### Finding the wanted band gap among crystals that contain arsenic

Which of 15 crystals that contain arsenic has a band gap of 1.49 eV, within 0.06 eV? We calculate the band gap for one candidate at a time with PBE+D3(BJ) in GPAW 26.7.0. All structures had been relaxed beforehand with PBEsol.

For guidance we use the mean atomic mass, which is known for all candidates:

| candidate | structure | mean atomic mass (u) |
|---|---|---|
| Al3Sb2As | P3m1 | 66.6 |
| GaIn2Sb2As | Imm2 | 103.0 |
| Ga2In2SbAs3 | Cm | 89.5 |
| In4AsP3 | P-43m | 78.4 |
| GaInAsP | Cm | 72.6 |
| In2SbAs | P1 | 106.6 |
| InAsO4 | P3_121 | 42.3 |
| Ag6AsPS8 | Pm | 63.1 |
| Al5As2P3 | Cm | 37.8 |
| In3AsP2 | Imm2 | 80.2 |
| In2SbAs | P-4m2 | 106.6 |
| Al2GaAs3 | Cc | 58.1 |
| Ga4As2PN | I-42m | 59.2 |
| Al2Ga2SbAs3 | Pmm2 | 67.5 |
| Al2Ga2AsP3 | Pm | 45.2 |

Earlier results for crystals that contain arsenic show that those with a higher mean atomic mass mostly have a smaller band gap. This guides the choice of the next candidate.

1. First we calculate In4AsP3: the band gap is 0.40 eV.
2. This is too low, so the next candidate has a lower mean atomic mass: Al2Ga2AsP3, with 45.2 u. It gives 1.29 eV.
3. The result falls short of the target. We pick a crystal with a lower mean atomic mass, Al5As2P3 at 37.8 u, and obtain 1.43 eV.

This crystal is the one that was looked for, and the search ends.